## Finding a crystal with the wanted mean nearest-neighbour distance among crystals that contain oxygen

Among 8 crystals that contain oxygen, we want one whose mean nearest-neighbour distance comes to 2.424 Å, within 0.009 Å. Calculations run one candidate at a time with WC in GPAW. The mean atomic mass of each candidate is known beforehand and is shown below.

| candidate | structure | mean atomic mass (u) |
|---|---|---|
| Ba3SnO4 | Amm2 | 74.34 |
| Li8HfO6 | R-3 | 22.00 |
| GaPO4 | I-4 | 27.45 |
| HfO2 | fluorite | 70.16 |
| HfO2 | I4_1/amd | 70.16 |
| Li3BrO | Pm-3m | 23.34 |
| KLaSn2O6 | P4/mmm | 51.14 |
| MgZnO2 | R3m | 30.42 |

Among crystals that contain oxygen, a higher mean atomic mass has mostly gone with a larger mean nearest-neighbour distance in earlier results. We use that to guide the choice.

We start with HfO2 (fluorite), which gives a mean nearest-neighbour distance of 2.186 Å. Below the target. Ba3SnO4 has a higher mean atomic mass, 74.34 u, and gives 2.430 Å. With that, the crystal we were after is found, after two runs.